The aim here is to find the share of Ge replaced by Sn that gives CaGaGeH (P3m1) a linear thermal expansion coefficient at 300 K of 16.58 ×10⁻⁶/K within 0.10 ×10⁻⁶/K. All calculations were done with PBEsol in VASP. Only 0, 33.3, 66.7 and 100 % can be used as settings.

A first run at 100 % results in 16.95 ×10⁻⁶/K.

First run: an extreme setting, and the value is too high. There is nothing further out in that direction, so the search moves the other way. 33.3 % gives 16.38 ×10⁻⁶/K.

A straight line through the last two runs reaches the target at about 57 %. The nearest available setting is 66.7 %, which gives 16.87 ×10⁻⁶/K.

Between the neighbouring settings 33.3 % and 66.7 % the result crosses the target of 16.58 ×10⁻⁶/K, but neither run falls within the tolerance. Of the two, 33.3 % is closer, at 16.38 ×10⁻⁶/K. Interpolating linearly, I estimate that the target would be reached at about 47 %.